### Crystals that contain yttrium screened for a target effective electron mass

The aim is to identify, among 9 crystals that contain yttrium, one whose effective electron mass equals 0.313 mₑ within 0.010 mₑ. Each candidate is calculated separately in FLEUR using PBEsol. The crystal structures had been relaxed with PBE before these calculations were performed.

Earlier calculations provide the band gap for every candidate, as given in the following table.

```json
[
  {"candidate": "YAlN2 (P4/mmm)", "band gap (eV)": 0.318},
  {"candidate": "Y2O3 (R-3c)", "band gap (eV)": 4.374},
  {"candidate": "YGa2N3 (Immm)", "band gap (eV)": 0.750},
  {"candidate": "YSc4Al2N7 (C2/m)", "band gap (eV)": 0.344},
  {"candidate": "YAl4N5 (I4/m)", "band gap (eV)": 2.374},
  {"candidate": "Y2GaInN4 (P-42m)", "band gap (eV)": 0.381},
  {"candidate": "YIn2N3 (P-3m1)", "band gap (eV)": 0.700},
  {"candidate": "Cs2RbYCl6 (Fm-3m)", "band gap (eV)": 4.831},
  {"candidate": "LaY2ScO6 (R3)", "band gap (eV)": 4.212}
]
```

For crystals that contain yttrium, previous results show a tendency for the effective electron mass to be larger where the band gap is larger. This is used to guide the search.

LaY2ScO6 is taken as the starting candidate, and its effective electron mass is found to be 0.792 mₑ.

With the value too high, YAlN2 is chosen next for its smaller band gap of 0.318 eV. The calculation returns 0.070 mₑ.

With the value too low, YAl4N5 is chosen next for its larger band gap of 2.374 eV. The calculation returns 0.397 mₑ.

Too high, so YGa2N3 is tried next, with a smaller band gap of 0.750 eV. Its result is 0.104 mₑ.

The search ends here without a match. Judging by the results obtained so far and by the rule that guided the search, the crystal sought should have a band gap between 0.750 eV and 2.374 eV, yet none of the candidates not yet computed falls within that interval. The closest value found was that of YAl4N5, at 0.397 mₑ.